**Finding the pressure at which MgGaAgPt (F-43m) reaches a target mean nearest-neighbour distance**

For MgGaAgPt (F-43m), we look for the pressure that brings the mean nearest-neighbour distance to 2.7499 Å, within 0.0030 Å. The runs are done with TPSS in VASP 6.6.1. Runs can only be done at 0, 2, 4 and 8 GPa. Nothing in between is available.

The first run, at 0 GPa, gives 2.7637 Å.

We know that pressure usually brings the atoms closer together. With the value so far too high, the next setting to try is 4 GPa. It gives 2.7351 Å.

The linear estimate from the last two runs puts the target near 1.9 GPa. We run at 2 GPa, the closest setting, and obtain 2.7487 Å.

This lies within the tolerance, and the search ends.